Screening crystals that contain zirconium for a given Debye temperature

Among 12 crystals that contain zirconium, we look for a Debye temperature of 255.5 K within 10.0 K, calculating one candidate after another with PBE in Quantum ESPRESSO 7.5.

For every candidate, the mean atomic mass is known beforehand and given below.

```
candidate          structure  mean atomic mass (u)
Zr3Al             Cu3Au type                 75.16
PbZrO3      cubic perovskite                 69.28
ZrIrSi3                 I4mm                 73.54
Mg2ZrTiS6                 R3                 38.01
BaSrZrTiO6             F-43m                 46.00
ZrSnPb2O6             P4/mmm                 72.03
ZrHf                 WC type                134.86
SrZrO3      cubic perovskite                 45.37
ZrTiN2                P4/mmm                 41.78
ZrRu               CsCl type                 96.15
ZrZn3                  Fm-3m                 71.84
ZrC              zinc blende                 51.62
```

In earlier results for crystals that contain zirconium, the mean atomic mass and the Debye temperature mostly moved in opposite directions, with a higher mean atomic mass matching a lower Debye temperature. This informs which candidate comes next. Starting with ZrRu, we obtain 379.3 K. Since the value is above the target, we turn to ZrHf, with a higher mean atomic mass of 134.86 u. It returns 254.2 K. With this, the crystal that was looked for is found.